One at a time, 10 crystals that contain ruthenium are calculated with MACE-MPA-0 in MACE until one has a bulk modulus of 98 GPa, within 6 GPa.

The table lists the formation energy for each candidate, taken from earlier calculations.

| candidate | structure | formation energy (eV/atom) |
|---|---|---|
| Co2NiRu | R3m | 0.14 |
| Ba4TiRuO8 | Cmmm | −2.63 |
| Ni3RuSiGe | Pmn2_1 | −0.38 |
| Al4NiRu | R-3m | −0.40 |
| CaRu2AsP | I4mm | −0.80 |
| FeRu2Sn | Heusler | 0.00 |
| NiIrRu2 | P3m1 | 0.05 |
| Sr2RuPbO6 | C2/m | −1.86 |
| Ti3Ru2 | I4/mmm | −0.63 |
| TaNbCo5Ru | Pmm2 | −0.18 |

In earlier results for crystals that contain ruthenium, the bulk modulus was mostly higher where the formation energy was higher. This rule, limited to crystals that contain ruthenium, informs the selection.

First candidate: Sr2RuPbO6. It gives 109 GPa. That is too high, so next comes a crystal with a lower formation energy: Ba4TiRuO8, at −2.63 eV/atom. It gives 95 GPa. This crystal is the one sought. The search is complete after two runs.